**Selecting one of the crystals that contain oxygen by its refractive index**

The aim is to find, among 11 crystals that contain oxygen, one whose refractive index is 1.87 within 0.04. Candidates are done one at a time, with PBEsol in VASP. The minimum direct gap of each candidate is known from earlier calculations. The table lists it.

```
candidate,minimum direct gap (eV)
TiSnO4 (Cmmm),1.7
Na2TeO4 (Cmcm),2.2
Ga2O3 (C2/c),2.7
Ti3GeO8 (P2/m),1.6
Al2Si2O7 (Fd-3m),4.2
LiAlO2 (P6_3/mmc),3.9
HfSnO4 (Pmma),3.0
Na2BH4ClO4 (P4/nmm),4.6
Al2GaInO6 (P-3m1),2.8
ZrGe2SnO8 (Cmmm),1.8
BaTiPbO4 (I4mm),2.0
```

For crystals that contain oxygen, earlier results link minimum direct gap and refractive index. A larger minimum direct gap usually comes with a lower refractive index. The next candidate is chosen on this basis.

Na2BH4ClO4 goes first and gives 1.57. That is too low. The next candidate has a smaller minimum direct gap. It is LiAlO2, at 3.9 eV, and it gives 1.75. Since this falls short of the target, the search moves to a smaller minimum direct gap. HfSnO4 has 3.0 eV and gives 1.73. The result for HfSnO4 moved away from the target, against the rule of thumb. So the minimum direct gap is not all that counts. The search goes on. Since the value is too low, a candidate with a smaller minimum direct gap follows, namely Ga2O3 with 2.7 eV. The calculation gives 1.87. This is the crystal that was sought. The search ends.